Which biaxial strain in the (110) plane gives InAlSb2 (P-4m2) a band gap of 0.56 eV, within 0.01 eV? We answer this with PBE calculations in FLEUR. PBEsol supplies the relaxed structures on which these calculations rest. Here the calculation accepts only a few settings, namely -1, 0, +1 and +2 %.

We begin at 0 %, which gives 0.54 eV. Too low. With only one run we lack a direction, so we calculate at +2 % and find 0.28 eV. The last step goes the wrong way, so we try -1 %, on the other side. It gives 0.56 eV. The result matches 0.56 eV within the tolerance, which ends the search.

All runs from the steps above appear below, listed in the order we made them.

| strain (%) | band gap (eV) |
|---|---|
| 0 | 0.54 |
| 2 | 0.28 |
| -1 | 0.56 |